The aim of this experiment is to find the strain along [111] under uniaxial stress at which TiN (rock salt) has a c-axis Drude plasma energy of 8.07 eV, with a tolerance of 0.02 eV. The runs use r2SCAN in the unnamed plane-wave code. We can perform runs at -2, -1, +1 and +2 %, but at no other settings.

At +2 %, the starting point, the calculation gives 7.59 eV. At the outer end of the range, the first run fell short of the target. This leaves one direction open, and the protocol continues with +1 %. The value obtained there is 7.72 eV.

From the last two results a linear estimate of −1.7 % follows. The nearest available setting to this is −2 %, which gives 8.08 eV. With this the target of 8.07 eV is met within the tolerance, and the search is complete.